We search for the strain along [0001] under uniaxial stress that brings the minimum direct gap of LuZnAgP2 (P3m1) to 0.716 eV ± 0.007 eV, using PBEsol in PySCF 2.15.1. Runs are restricted to -1, 0, +1 and +2 %, with no intermediate settings possible.

Starting from +2 % gives 0.669 eV. Since the first run, at the extreme setting, came out too low, the search can only move in one direction. 0 % comes next and gives 0.764 eV. A straight line through the last two runs reaches the target at about +1.0 %. The nearest available setting is +1 %, which gives 0.718 eV. This is within the tolerance, so the search ends after three runs.

All runs described above are listed below in the order they were made.

```
strain (%),minimum direct gap (eV)
2,0.669
0,0.764
1,0.718
```